Finding the biaxial strain in the (100) plane that gives PbS2 (I4/mcm) the wanted volume per atom

This part looks for the biaxial strain in the (100) plane that gives PbS2 (I4/mcm) a volume per atom of 22.906 Å³, within 0.020 Å³. All runs use PBEsol in VASP. The settings we can compute are limited to -1, -0.5, 0, +0.5 and +1 %.

To begin with, we calculate at +1 % and get 23.083 Å³. So far the result is too high. We know that stretching a crystal usually gives it more volume, and that points the search toward 0 %. The run with 0 % gave 22.910 Å³. With that, the result is within the tolerance and the search is done.